# Finding the strain along [001] under uniaxial stress that gives GaInCu2O4 (Pmma) a chosen volume per atom

At which strain along [001] under uniaxial stress does the volume per atom of GaInCu2O4 (Pmma) reach 12.635 Å³, to within 0.010 Å³? Calculations with SevenNet-0+D3(BJ) in SevenNet are used to find out. Calculations can be run only at the following settings: 0, +1.5, +3 and +4.5 %.

At 0 %, the starting point, the result is 12.560 Å³. The value so far is too low. Since stretching a crystal usually gives it more volume, the next setting to try is +3 %, which gives 12.719 Å³.

The last two points, joined by a straight line, reach the target at about +1.4 %. The closest available setting, +1.5 %, gives 12.638 Å³. This is within the tolerance of the target, and the search is complete.